Calculations with PBEsol in VASP 6.6.1 are used to locate the pressure at which the lattice parameter c of Ti2Al5Co (P4/mmm) equals 3.796 Å to within 0.002 Å. Runs are available only at 0, 1.5, 3 and 4.5 GPa.

At 0 GPa, the starting point, the result is 3.824 Å. The result so far is too high. Since pressure usually shortens the lattice parameters, the next run uses 1.5 GPa, which gives 3.810 Å. The last two results, joined by a straight line, point to about 3.0 GPa. We run the nearest available setting, 3 GPa, and obtain 3.797 Å. This meets the target of 3.796 Å within the allowed deviation. No further runs are needed.